# Finding the strain along [010] under uniaxial stress that gives W2Mo2SeS7 (Pm) a chosen volume per atom

Calculations with GFN1-xTB in tblite are used to find the strain along [010] under uniaxial stress at which W2Mo2SeS7 (Pm) has a volume per atom of 17.27 Å³, to within 0.02 Å³. The choice is limited to -3, -2, -1 and 0 %, because runs were possible only at these settings.

At 0 %, the first calculation gives 17.53 Å³.

Up to this point the value was too high. It is known that stretching a crystal usually gives it more volume, so the search moved to −2 % and obtained 17.28 Å³. The result lies close enough to 17.27 Å³ to count as a match, and the search stopped here.